For WMoSi2Ge2 (Cm), the thickness of a film with (010) faces is sought at which its mean nearest-neighbour distance comes to 2.5933 Å, within 0.0020 Å, by means of PBE calculations performed with the unnamed code. Calculations are available only at 4.9, 6.6, 8.2 and 9.8 Å, so the answer can be given only in terms of these settings.

Starting at 6.6 Å, the first run returns 2.5811 Å. Since the result is too low and the direction of change is not yet known, a second run is carried out at 4.9 Å, which yields 2.5666 Å. Since the step went in the wrong direction, a run on the opposite side, at 8.2 Å, follows. It gives 2.5943 Å. No further calculation is required, as this result already lies within the tolerance.